Using Quantum ESPRESSO 7.5 with PBEsol, a series of runs for WMo2Si6 (C222) was made to locate the biaxial strain in the (010) plane that gives a density of 7.345 g/cm³ to within 0.020 g/cm³. Only the settings 0, +1, +2 and +3 % were accessible in the calculations.

A value of 7.471 g/cm³ is obtained in the first run, at +1 %. The value obtained so far is too high. Since stretching a crystal usually lowers its density, the next run uses +2 %, which gives 7.356 g/cm³. Since this is within the tolerance, no further runs are needed, and the search is complete after two runs.